This search fixes the thickness of a film with (010) faces for which YCN (C2/m) reaches a band gap of 0.480 eV, give or take 0.010 eV. Calculations: r2SCAN, the unnamed code. We can run the calculations only at 3.7, 5.6, 7.4 and 9.3 Å.

We begin with 3.7 Å, which yields 0.219 eV.

The value from the first run, at an end of the range, is too low. The search therefore continues on the remaining side with 5.6 Å, and the result is 0.445 eV.

We continue in the same direction, to 7.4 Å, since the last step falls short. Result: 0.482 eV.

This meets the target of 0.480 eV, so no further runs are needed.